From a set of 11 crystals of space group P3m1, a crystal with a minimum direct gap of 0.683 eV, within 0.100 eV, is to be found. For this, PBE calculations in SIESTA 5.4.2 are carried out on one candidate after another. The underlying structures are those obtained from an earlier relaxation with PBEsol. The following table lists the candidates with their previously known mean atomic mass.

```
candidate      mean atomic mass (u)
Sc2AlGaSb4                     84.2
Zn3CdO4                        46.6
Mg3BeO4                        18.2
Zn3BeO4                        33.6
La2YScO6                       50.8
HfSi4C5                        35.1
LiAgBrCl                       57.5
Si7SnC8                        25.7
Sc3GaIn2N6                     43.2
MgZnCd4Te4Se2                 100.6
HfSi7C8                        29.4
```

Among crystals of space group P3m1, earlier results indicate that a higher mean atomic mass mostly goes with a smaller minimum direct gap. The search uses this as a guide. The first crystal taken up is HfSi4C5, and its minimum direct gap is found to be 1.351 eV. The result lies above the target. Moving to a higher mean atomic mass, the next candidate is La2YScO6 (50.8 u), which gives 3.742 eV. Contrary to the rule of thumb, the calculation for La2YScO6 moved the result away from the target. The mean atomic mass is thus not all that matters, and further candidates are examined. To bring the result down, a candidate with a higher mean atomic mass is needed. The next calculation is for MgZnCd4Te4Se2, with a mean atomic mass of 100.6 u, and gives 0.713 eV. This satisfies the tolerance, so the crystal is the one sought. The search required three runs in total.